Here we have 12 films that contain sulfur, and we look for one with a work function of 6.44 eV, within 0.10 eV. The work function is calculated for one candidate at a time with r2SCAN in the unnamed plane-wave code. From earlier calculations we already know the mean nearest-neighbour distance of each candidate. Here they are:

```
candidate          crystal structure                     film  mean nearest-neighbour distance (Å)
TaNb3S8(100)                    Cmmm                    4.2 Å                                 2.39
Ti3Ir3S2O10(100)                   –   10 Å, S at the surface                                 1.99
CoS(10-10)                 NiAs type                    8.6 Å                                 2.24
LuYS2(001)                         –   11 Å, Y at the surface                                 2.68
Sn4S5(001)                      I4/m                    5.5 Å                                 2.58
NbPS(001)                       Immm                   18.0 Å                                 2.47
LuScS2(001)                        –  11 Å, Sc at the surface                                 2.61
Sr2CoCu2S2O2(100)             I4/mmm                    5.7 Å                                 2.22
Zr4SeS3(10-10)                     –  12 Å, Se at the surface                                 2.58
Sc3S2(11-20)                    R-3m                    5.3 Å                                 2.50
CoMo2S4(100)                    C2/m                   11.3 Å                                 2.27
LuS(10-10)                 NiAs type                   18.8 Å                                 2.69
```

We can use a trend seen in earlier results for films that contain sulfur. Those with a larger mean nearest-neighbour distance mostly have a smaller work function, which tells us where to look.

For Sc3S2(11-20), the first one we try, the work function is 2.99 eV. We are below the target, which points to a smaller mean nearest-neighbour distance. The next candidate is Ti3Ir3S2O10(100), with a mean nearest-neighbour distance of 1.99 Å, and it gives 6.43 eV. This is the one we were after, with the target of 6.44 eV met, and the search ends after two runs.